The aim here is to find the pressure for which Si3GeSnC3 (P3m1) has a change in volume per atom of -3.971 %, within 0.300 %, using r2SCAN calculations in VASP 6.6.1. Runs are limited to 3, 6, 9 and 12 GPa, and no intermediate settings are available.

Starting at 9 GPa, we obtain -5.645 %. The value falls short of the target. Since one run alone does not indicate the direction, we try 6 GPa next and obtain -3.897 %. This lies within the tolerance, and the search is complete after two runs in total. Interpolated between the calculated points, -3.971 % is reached at about 6.13 GPa.